The question here is at which share of Sn replaced by Pb the lattice parameter c of CsSnI3 (cubic perovskite) reaches 10.9465 Å, to within 0.0100 Å. We answer it with SevenNet-0 calculations in SevenNet 0.13.0. The runs are restricted to 0, 33.3, 66.7 and 100 %. No other settings can be used.

The search begins with a run at 100 %, giving 11.0796 Å. The first setting tried sits at the edge of the range, and the result was too high. Only settings on one side are left to try. 66.7 % comes next and yields 10.9925 Å. The direction was right but the step too short. A run further on, at 0 %, gives 10.8752 Å. The linear estimate based on the last two results is about 41 %, so the next run is at 33.3 %, the nearest available setting. It gives 10.9494 Å. This meets the target of 10.9465 Å within the tolerance, so no further runs are needed.